For MoB (Cmcm) I looked for the biaxial strain in the (100) plane that gives a mean nearest-neighbour distance of 2.1039 Å, accepting a deviation of up to 0.0020 Å. The calculations were done with revTPSS in VASP. The settings open to me are 0, +1.2, +2.4 and +3.6 %. Nothing in between can be run.

At 0 % the result is 2.0798 Å. Status: the value is too low. From physics, stretching a crystal usually moves its atoms apart. I therefore ran +2.4 % next, which returned 2.1053 Å.

This is close enough to the target of 2.1039 Å, and the search ends after two runs. By interpolation, the setting for exactly 2.1039 Å is close to +2.27 %.